Locating a target lattice parameter b for BaPb (Cmcm) by varying the share of Ba replaced by Sr

The question is at which share of Ba replaced by Sr the lattice parameter b of BaPb (Cmcm) reaches 4.96 Å, to within 0.01 Å. Calculations with UPET 0.3.1 at the PET-OMat-S level are used to answer it. Calculations are, however, available only at 0, 25, 50, 75 and 100 %, so the answer must be drawn from these settings alone.

The first run, at 100 %, gives 4.75 Å. At the extreme setting tried first, the value came out too low. This leaves only the settings on one side of it, and of these 75 % is the next to be tried, yielding 4.80 Å. The last step went in the right direction but not far enough, so the next run is at 25 %, further on. It gives 4.90 Å. The change was in the right sense but too small, and 0 %, beyond the last setting, is tried next. This yields 4.96 Å. The target of 4.96 Å is reached at 0 %, with a value of 4.96 Å, after four runs.